Finding a crystal with a target electron affinity among sheets that contain sulfur

To find which of 16 sheets that contain sulfur has an electron affinity of 4.256 eV, within 0.060 eV, we run HSE06@PBE calculations in GPAW on one candidate at a time. Before these calculations, the structures had been relaxed with a different method, PBE. Here is the band gap of each candidate, as found in earlier calculations.

| candidate | band gap (eV) |
|---|---|
| In2S3 | 1.821 |
| InBiS3 | 2.516 |
| BaBiS2F | 1.425 |
| GaIn2S3 | 2.646 |
| HfS2 | 2.247 |
| Bi2Sb2Se3S3 | 1.064 |
| BaCaBi2S4F2 | 1.393 |
| Ga2S3 | 1.246 |
| HfPtS4 | 1.630 |
| Zr2SnS6 | 1.625 |
| Y2S3 | 3.600 |
| ZrHf2S6 | 2.242 |
| GeSnS4 | 1.745 |
| In3Se2S | 2.152 |
| MgAu2SiS4 | 2.822 |
| Pt2SnS6 | 2.833 |

Among sheets that contain sulfur, a larger band gap mostly goes with a smaller electron affinity, according to earlier results. This helps us choose.

First comes HfPtS4: 4.955 eV.

Too high. We pick a crystal with a larger band gap, HfS2 (2.247 eV), and get 4.727 eV.

Draw a straight line through the last two results: it reaches the target at a band gap of about 3.522 eV. Among those left, Y2S3 with 3.600 eV is nearest. Its result is 4.183 eV.

This lies below the target. A crystal with a smaller band gap comes next, namely Pt2SnS6 (2.833 eV), and the result is 4.229 eV.

This is the crystal we were looking for.